Among 13 crystals of space group Pm-3m that contain sulfur, we look for one that reaches a Debye temperature of 227.66 K, within 9.00 K, calculating each candidate with r2SCAN in VASP 6.6.1. For each candidate, the volume per atom is already known from earlier calculations:

| candidate | volume per atom (Å³) |
|---|---|
| K8Se3S | 36.787 |
| SrPb3S4 | 26.864 |
| Pt4Se3S | 17.555 |
| Ca4SeS3 | 23.939 |
| MgSn3S4 | 22.942 |
| K3SF | 25.265 |
| Pb4TeS3 | 28.798 |
| Sn3PbS4 | 25.067 |
| Sc3MnS4 | 17.640 |
| K8SeS3 | 34.831 |
| Pb4Te3S | 32.881 |
| Pt4SeS3 | 16.412 |
| Ca4Se3S | 25.451 |

To choose among the candidates, the search uses what earlier results show for crystals of space group Pm-3m that contain sulfur, namely that a larger volume per atom mostly comes with a lower Debye temperature.

The search starts with Sc3MnS4, whose Debye temperature comes out as 494.83 K.

A larger volume per atom should bring the value down, so we try K8Se3S (36.787 Å³) and find 201.69 K.

A straight line through the last two results puts the target at a volume per atom of about 35.091 Å³. Among the crystals left, K8SeS3 comes nearest with 34.831 Å³, and it gives 225.42 K.

This value meets the target of 227.66 K, so the search has found its crystal.